Among 10 crystals of space group Pm that contain nitrogen, we seek one with a band gap of 2.466 eV, allowing a deviation of 0.100 eV. Each candidate is calculated separately with PW91, using FLEUR MaX-R8.1. Structural relaxation was done in a separate, earlier step with PBEsol, and the values here were computed on the resulting structures.

The following table lists the candidates together with their mean atomic masses, which were available beforehand.

```
candidate	mean atomic mass (u)
AlGaIn2N4	48
YScAl4N6	27
Al4AsPN2	30
Zr2Hf4C5N	81
YSc4AlN6	32
ZrHf2CN2	81
Al2Ga2AsPN2	41
Ga4AsPN2	52
AlGa2BN4	29
Al2GaBN4	24
```

Since earlier results for crystals of space group Pm that contain nitrogen show that those with a higher mean atomic mass mostly have a smaller band gap, the mean atomic mass served as a guide in choosing the next candidate.

The search begins with Al2GaBN4, and the calculation gives 3.738 eV. The result is too high. A crystal with a higher mean atomic mass is chosen next, namely Al2Ga2AsPN2, with 41 u, and the calculation gives 0.000 eV. The last two results, joined by a straight line, point to a mean atomic mass of about 30 u. Since Al4AsPN2 comes nearest among those left, with 30 u, it is calculated next and gives 0.000 eV. That result is too low, so the next candidate is a crystal with a lower mean atomic mass: YScAl4N6, whose mean atomic mass is 27 u. It gives 1.331 eV. The search therefore closed without finding a suitable crystal. Both the rule that guided it and the values obtained so far suggest a mean atomic mass between 24 u and 27 u, yet none of the candidates still untried lies within those bounds. The value for YScAl4N6, 1.331 eV, was the closest one reached.